**Tuning the lattice parameter a of InBSbP (R3m) by pressure**

The question addressed here is what pressure gives InBSbP (R3m) a lattice parameter a of 3.8989 Å, allowing a deviation of 0.0050 Å. It is answered by calculations with PBE+D3(BJ) in CP2K 2026.2. Results can be obtained at 0, 1.5, 3 and 6 GPa, but not at intermediate or further settings.

The search begins at 0 GPa, where the result is 3.9258 Å.

The result up to this point is too high. Given that pressure usually shortens the lattice parameters, the setting 3 GPa is taken next, and it gives 3.8702 Å.

A straight line through the last two runs reaches the target at about 1.5 GPa. The nearest available setting, 1.5 GPa, gives 3.8969 Å.

This value meets the target within the tolerance, and the search is therefore complete.